We run CP2K with PBE on Ti4H5 (P-42m) and change the biaxial strain in the (001) plane until the volume per atom lands on 8.80 Å³, within 0.02 Å³. Here the calculations cover -3, -1.5, 0, +1.5 and +3 % and no other settings.

Running first at 0 %, we get 9.06 Å³. Right now we are too high. Here the physics helps: stretching a crystal usually gives it more volume. That points us to -1.5 %, which gives 8.95 Å³.

If we draw a straight line through the last two points, it reaches the target near -3.5 %. We run the closest available setting, -3 %, and get 8.81 Å³. That is within the tolerance, so we stop here after three runs.